Among 11 crystals that contain carbon, one with a band gap of 2.7 eV, within 0.1 eV, is sought. Calculations use LAK in VASP, for one candidate at a time. All structures were first relaxed with PBEsol. The calculations here used those structures. We already know the mean atomic mass of every candidate. The values are listed here.

| candidate | mean atomic mass (u) |
|---|---|
| Ti2Ta2NbC5 (R3m) | 61.06 |
| Si7PbC8 (P3m1) | 31.24 |
| SiC (R3m) | 20.05 |
| Si2CO6 (C2) | 18.24 |
| HfVCN (P3m1) | 63.86 |
| GaIn2W2C (Amm2) | 113.18 |
| Si2GeC2 (R3m) | 30.56 |
| ZrSi7Ge3C5 (Pm) | 35.36 |
| BaP2C (R-3m) | 52.82 |
| ZrSi4C5 (R3m) | 26.36 |
| TiC (P6_3mc) | 29.94 |

Earlier results for crystals that contain carbon show that those with a higher mean atomic mass mostly have a smaller band gap. This guides the choice of candidate.

The search begins with HfVCN, which gives a band gap of 0.0 eV. This is too low. So a crystal with a lower mean atomic mass is next: TiC, with a mean atomic mass of 29.94 u. It gives 0.4 eV. Too low. The next candidate should have a lower mean atomic mass. Si2CO6, at 18.24 u, gives 7.1 eV. The last two results define a straight line. It meets the target at a mean atomic mass of about 25.92 u. ZrSi4C5, at 26.36 u, is nearest among those left. It yields 1.4 eV. From the last two results, a linear estimate gives a mean atomic mass of about 24.51 u. Among the remaining crystals, SiC is nearest, at 20.05 u. The calculation gives 2.7 eV. This crystal meets the target of 2.7 eV. No more candidates need testing.